Finding the biaxial strain in the (001) plane that gives Zn4SiSn3P8 (C2) a chosen mean nearest-neighbour distance

For Zn4SiSn3P8 (C2), which biaxial strain in the (001) plane gives a mean nearest-neighbour distance of 2.3575 Å, within 0.0020 Å? We answer this with calculations in VASP 6.6.1, using r2SCAN. Runs are possible at -1.2, 0, +1.2 and +2.4 % and at no other settings.

We begin at +1.2 %, which gives 2.3696 Å.

So far the result is too high. Given that stretching a crystal usually moves its atoms apart, the setting on the side indicated is 0 %, and it yields 2.3578 Å. The value lies inside the tolerance, so the search finishes with two runs.